The aim is to find the share of Si replaced by Ge at which Si (I4/mmm) has a volume per atom of 23.20 Å³, to within 0.20 Å³. The runs use PBEsol in GPAW. The settings available for the runs are 0, 37.5, 62.5, 87.5 and 100 %, and no others.

First setting: 100 %. Result: 24.35 Å³.

The value from the first run, made at the extreme setting, is too high. With only one direction left, we take 62.5 % next. The result is 23.08 Å³.

This meets the target of 23.20 Å³ within the tolerance. The search is complete.

Interpolated between the results, the setting for exactly 23.20 Å³ is about 66.0 %.